We search 9 crystals that contain arsenic for a density of 10.829 g/cm³, within 0.100 g/cm³. Candidates are calculated one by one with PBE in VASP.

The table gives the known mean atomic mass of each candidate.

| candidate | structure | mean atomic mass (u) |
|---|---|---|
| Ga2In2AsN3 | Pm | 61 |
| Mg2Sn2As3 | R3m | 73 |
| Al5AsP4 | R3m | 33 |
| Al4In4Sb4AsP3 | R3m | 76 |
| In4CdAs4S | R3m | 90 |
| Al5SbAs4 | R3m | 56 |
| CsNaCd8As6 | Pmmm | 94 |
| OsAs2 | Pnnm | 113 |
| AlGa2As3 | C222 | 65 |

A guide for crystals that contain arsenic: when the mean atomic mass is higher, the density is mostly higher. Earlier results show this.

1. CsNaCd8As6 is tried first. Its density is 5.655 g/cm³.
2. The result falls short of the target, so a higher mean atomic mass is needed. OsAs2 has 113 u and gives 10.803 g/cm³.

OsAs2 gives 10.803 g/cm³ and so meets the target. That took two runs.